### Crystals of space group R-3: which one has the wanted maximum zone-centre phonon frequency without LO shift

Among 11 crystals of space group R-3, one with a maximum zone-centre phonon frequency without LO shift of 461 cm⁻¹ is sought, within 20 cm⁻¹. The candidates are calculated one by one with SevenNet-l3i5 in SevenNet 0.13.0.

The following values of the mean nearest-neighbour distance were calculated earlier. There is one per candidate.

```
candidate	mean nearest-neighbour distance (Å)
NiMo6S8	2.357
Sc4Ti3O12	2.004
In2CdSiO6	1.935
Li2NbSbO6	2.006
Sc2SnPbO6	2.115
Mg6TeSO12	1.888
Li2TaNbO6	2.009
Zr3Hf3AlGe	2.777
La2TiInO6	2.122
MoSiH2O6	1.547
LiSbF6	1.955
```

Among crystals of space group R-3, a larger mean nearest-neighbour distance usually goes with a lower maximum zone-centre phonon frequency without LO shift. The search uses this to pick the next candidate.

The search starts with Li2NbSbO6. The result is 809 cm⁻¹.

The value is too high. The next crystal, NiMo6S8, has a larger mean nearest-neighbour distance of 2.357 Å. The result is 467 cm⁻¹.

This crystal reaches 461 cm⁻¹ within the tolerance. The search stops here.